**Screening crystals of three elements by band gap**

The aim is to identify, among 11 crystals of three elements, a crystal with a band gap of 1.872 eV within 0.090 eV, calculating the band gap of one candidate after another with r2SCAN+D4 in VASP 6.6.1. The geometries are taken from an earlier relaxation carried out with PBEsol. Already known for all of them, the mean atomic mass is shown in the following table.

| candidate | mean atomic mass (u) |
|---|---|
| GaInSb2 (P3m1) | 107 |
| Cs2TeI6 (Fm-3m) | 128 |
| MgZnO2 (Cm) | 30 |
| Hg4TeS3 (I-42m) | 128 |
| BAsO4 (I-4) | 25 |
| CsAuBr3 (I4/mmm) | 114 |
| In3SbO6 (R3) | 56 |
| GaInSb2 (R3m) | 107 |
| SrZn2Sb2 (P-3m1) | 92 |
| Al2GaAs3 (Imm2) | 58 |
| AlGa2P3 (I-4m2) | 43 |

Within crystals of three elements, previous results suggest that a higher mean atomic mass usually comes with a smaller band gap, so the mean atomic mass serves as a guide. First to be calculated is CsAuBr3, which comes out at 0.394 eV. As the result is too low, the search moves to a lower mean atomic mass and takes SrZn2Sb2 (92 u), which comes out at 0.000 eV. The rule of thumb fails for SrZn2Sb2, whose result lies further from the target than before. Evidently the mean atomic mass is not the only factor, and the search proceeds. To bring the result up, a crystal with a lower mean atomic mass is needed, and AlGa2P3, with a mean atomic mass of 43 u, gives 1.895 eV. The value is close enough to the target of 1.872 eV, so the search ends with this crystal.